At which biaxial strain in the (0001) plane does the density of Pt2Si3 (P6_3/mmc) reach 9.745 g/cm³, within 0.020 g/cm³? This question is answered by calculations with revPBE in VASP 6.6.1. Only the settings -2.25, -1.5, -0.75 and 0 % can be used in the calculations.

At 0 %, the calculation yields 9.608 g/cm³. It is known that stretching a crystal usually lowers its density. With the present value too low, the search therefore continues with -1.5 %, and the result is 9.810 g/cm³. From the last two runs, a linear estimate gives about -1.02 %. The next run is made at -0.75 %, the setting closest to it, with the result 9.710 g/cm³. The results for the neighbouring settings -1.5 % and -0.75 % enclose the target of 9.745 g/cm³, but both miss the tolerance. Of the two, -0.75 % is closer, at 9.710 g/cm³. A linear fit between them suggests that the target would be met at about -1.01 %.